The task is to find the strain along [111] under uniaxial stress at which TaC (rock salt) has a density of 14.52 g/cm³, within 0.01 g/cm³. The calculations are carried out with PBE in CP2K 2026.2. The set of available settings is limited to -3, -2, -1 and 0 %.

The first run, at 0 %, gives 14.45 g/cm³. Our value is too low. It is known that stretching a crystal usually lowers its density, so the search continues with −2 %. This gives 14.58 g/cm³. A linear estimate from the last two runs puts the target at about −1.1 %. The nearest setting we can use is −1 %, giving 14.52 g/cm³. This result is close enough to the target, so no further runs are needed.